For Cd2SnTeSe2 (P3m1), we search for the pressure that gives a lattice parameter c of 9.7562 Å, within 0.0200 Å. Each run uses PBEsol in GPAW 26.7.0. We pick the answer from 0, 1.5, 3, 4.5 and 6 GPa, because those are the only settings we can run.

Starting at 0 GPa, we obtain 10.0656 Å.

With the value too high, we turn to 1.5 GPa, because pressure usually shortens the lattice parameters. This run gives 9.9824 Å.

The linear estimate from the last two runs points to about 5.6 GPa, so we run the nearest setting, 6 GPa, and get 9.7631 Å.

This lies within the tolerance, so the search stops here after three runs.